### Share of Ge replaced by Si as a means of setting the volume per atom of LaRu3Ge2 (P6/mmm)

This section determines the share of Ge replaced by Si at which LaRu3Ge2 (P6/mmm) attains a volume per atom of 16.97 Å³, within 0.04 Å³, using PET-OMAD-S calculations carried out in UPET 0.3.1. Calculations are available at 0, 25, 50, 75 and 100 % and at no other settings.

A first calculation is made at 50 % and returns 16.76 Å³. With only one value, and that one below the target, the direction of the next step is not yet known. A run at 100 % is therefore added, giving 16.35 Å³. The linear estimate from the last two runs is about 24 %, and the nearest available setting, 25 %, yields 16.95 Å³. This lies within the tolerance of the target, and the search ends after three runs.